Searching among crystals of four elements for a target volume per atom

The search covers 12 crystals of four elements, of which one with a volume per atom of 14.351 Å³, to within 0.500 Å³, is required. Each candidate is calculated individually with vdW-DF-cx in SIESTA 5.4.2. Each candidate is listed below with its mean atomic mass, which does not need to be calculated.

| candidate | mean atomic mass (u) |
|---|---|
| Ba2HfTiO6 (P4/mmm) | 60 |
| LaAl2BiO6 (I-42m) | 50 |
| GaIn2Sb2As (C2/m) | 103 |
| TaSn2BiO6 (R-3) | 72 |
| SrZr2PbO6 (P4/mmm) | 57 |
| Mg3Zn4Se4S3 (Imm2) | 53 |
| TiSnPb2O6 (Pmm2) | 68 |
| MgCuSeS (P3m1) | 50 |
| InAg9AuSn (Pm) | 117 |
| Ga3InSb3P (Pm) | 90 |
| ScGeSbSe4 (R3m) | 79 |
| Ca2TaAlO6 (P4/mmm) | 38 |

For crystals of four elements, earlier results suggest that a higher mean atomic mass usually accompanies a larger volume per atom, and the candidates are chosen with this in mind.

The first candidate is GaIn2Sb2As, for which the volume per atom comes out as 25.198 Å³. Since the value exceeds the target, the next candidate should have a lower mean atomic mass. The choice falls on Ba2HfTiO6 (60 u), which gives 13.578 Å³. Drawing a straight line through the two most recent results, the target corresponds to a mean atomic mass of approximately 63 u. The closest remaining candidate is TiSnPb2O6, at 68 u, which gives 13.441 Å³. The result for TiSnPb2O6 has moved away from the target, contrary to the rule of thumb, which indicates that the mean atomic mass is not the only factor involved. The search nonetheless continues. To raise the result, the search moves to a higher mean atomic mass, selecting TaSn2BiO6 (72 u). The value obtained is 14.641 Å³. This crystal thus satisfies the criterion, and the search ends here.